We are given 8 crystals that contain indium. We look for one whose band gap equals 1.317 eV to within 0.050 eV. Each candidate is calculated separately with LDA in FLEUR. All crystal structures had been optimized with PBEsol before the calculations. The following table lists the mean atomic mass of each candidate, which is known beforehand.

```
candidate    structure  mean atomic mass (u)
Ti2InCu         I4/mmm                 68.52
YGaInN3           P3m1                 52.58
Sc2AlGaInN5       Imm2                 37.15
InSb         CsCl type                118.29
In2Ag           I4/mcm                112.50
ScGa2InO6        P-3m1                 39.52
LiIn2Ir        Heusler                107.20
AlGaIn2N4           Cm                 47.80
```

Among crystals that contain indium, a higher mean atomic mass mostly goes with a smaller band gap. This is known from earlier results. It helps us choose the next candidate.

We start with InSb. The calculation gives 0.000 eV.

This is too low. So we choose a crystal with a lower mean atomic mass: Ti2InCu, with 68.52 u. It gives 0.000 eV.

Too low. Next comes Sc2AlGaInN5, with a lower mean atomic mass of 37.15 u. It yields 1.346 eV.

The result for Sc2AlGaInN5, 1.346 eV, meets the target of 1.317 eV. The search took three runs.